At what share of In replaced by Al does the lattice parameter a of InP (zinc blende) come to 5.71 Å, within 0.02 Å? This is settled by calculations with PBE in Quantum ESPRESSO. No settings other than 0, 25, 50, 75 and 100 % were accessible to the calculations.

A first calculation at 0 % gives 5.95 Å. The first run, at the extreme end of the available settings, gives a value above the target, so only the settings on one side remain. The next is 25 %, which gives 5.84 Å. A straight line through the last two runs reaches the target at about 55 %. The nearest available setting, 50 %, gives 5.72 Å. The result meets the target of 5.71 Å within the tolerance, so the search stops here.

All runs are collected in the table below, in chronological order.

```
share replaced (%)  a (Å)
0                    5.95
25                   5.84
50                   5.72
```